At which pressure does the density of Si4Ge2Sn3C5 (Cm) reach 5.29 g/cm³, within 0.01 g/cm³? Calculations with PBE in GPAW answer this. The calculations can be done at 0, 1.5, 3 and 4.5 GPa only.

A first run at 4.5 GPa gives 5.35 g/cm³. The value so far is too high. It is known that pressure raises the density. The next run therefore used 1.5 GPa and gave 5.20 g/cm³. By a linear estimate from the last two runs, the target lies near 3.3 GPa. The closest setting is 3 GPa. Its result is 5.28 g/cm³. The result lies within the tolerance. No further runs are needed.